We seek, among 11 crystals of space group R3m, one whose minimum optical phonon frequency is 66 cm⁻¹ within 1 cm⁻¹, calculating the minimum optical phonon frequency of one candidate at a time with PBE+D3(BJ) in VASP. Earlier calculations give the following values of volume per atom for the candidates.

| candidate | volume per atom (Å³) |
|---|---|
| NbBiC2 | 18.340 |
| BiSbTe3 | 32.533 |
| BiSbS3 | 24.517 |
| Zn2AsI | 26.931 |
| TaTeS | 21.937 |
| Hg2AsI | 33.982 |
| BiSbSe3 | 27.170 |
| TaBiC2 | 18.520 |
| InSbSe3 | 25.698 |
| Sb2Te2Se | 29.544 |
| GaTlTeSe | 29.669 |

Earlier results for crystals of space group R3m show that those with a larger volume per atom mostly have a lower minimum optical phonon frequency. This guides the choice among the candidates.

Starting with Hg2AsI, the minimum optical phonon frequency comes out as 18 cm⁻¹. Too low. Next candidate, smaller in volume per atom: BiSbS3 (24.517 Å³), with 49 cm⁻¹. The last two results, joined by a straight line, place the target near a volume per atom of 19.327 Å³. TaBiC2, with 18.520 Å³, comes nearest and gives 61 cm⁻¹. Below the target, so the choice moves to a smaller volume per atom. NbBiC2 (18.340 Å³) gives 66 cm⁻¹. NbBiC2 meets the target with 66 cm⁻¹, after four runs.